It is asked at which thickness of a hydrogen-capped film with (111) faces the ionisation energy of Si (diamond) reaches 4.644 eV, within 0.010 eV. The question is answered by calculations with PBE in GPAW 26.7.0 with local orbitals. The settings open to calculation are restricted to 6.3, 9.5, 12.6 and 15.8 Å.

The starting point is 6.3 Å, for which 4.844 eV is found. A value that is too high was obtained in the first run, which used the end point of the range of settings. The remaining settings all lie on one side of it, and 12.6 Å is taken next. It gives 4.679 eV. Although the value moved towards the target, it did not reach it. The setting is therefore taken further, to 15.8 Å, which gives 4.644 eV. This value lies within the tolerance of the target, so the search is concluded after three runs.

A summary of every run described so far is provided below, with the runs listed in the order in which they were made.

| thickness (Å) | ionisation energy (eV) |
|---|---|
| 6.3 | 4.844 |
| 12.6 | 4.679 |
| 15.8 | 4.644 |